For BP (zinc blende), I searched for the strain along [110] under uniaxial stress that gives a maximum zone-centre phonon frequency without LO shift of 832.2 cm⁻¹ within 1.0 cm⁻¹, using calculations with PBEsol in the unnamed plane-wave code. The settings available to me were -2, -1, 0, +1 and +2 %, and no others.

For a starting point I chose 0 %. This gave 810.9 cm⁻¹. The value was below the target, but with only one run I did not know in which direction to change the setting. I therefore tried +2 % next and got 809.4 cm⁻¹. That step took me further from the target. I therefore went to the other side and calculated at -1 %, getting 822.2 cm⁻¹. The value was getting closer but had not reached the target yet. I therefore tried -2 %, a bit further on, which gave 832.8 cm⁻¹. That is close enough to the target of 832.2 cm⁻¹, and the search ended after four runs.